For C (P6_3/mmc), the task is to find the thickness of a hydrogen-capped film with (10-11) faces at which the band gap equals 3.008 eV to within 0.050 eV. The runs below are PBE calculations done in GPAW. Keep in mind that the settings are fixed in advance. Only 4.8, 8.7, 12.5 and 16.4 Å can be used.

We start at 8.7 Å. This gives 2.427 eV. This is too low, and a single run does not show which way to go. So a second run is made at 12.5 Å. It gives 2.195 eV. That step moved away from the target. We therefore go to the other side, to 4.8 Å, which gives 3.034 eV. This is within the tolerance, so the search ends after three runs.